The question is at which pressure the density of WSnO5 (Cc) reaches 7.581 g/cm³, within 0.020 g/cm³. Calculations with MS2 in VASP 6.6.1 answer it. Calculations are available only at 0, 2, 4 and 6 GPa.

Starting at 2 GPa, the result is 7.717 g/cm³. The result is too high, and because pressure raises the density, the search moves to 0 GPa, where the value is 7.586 g/cm³. This falls within the tolerance, which concludes the search.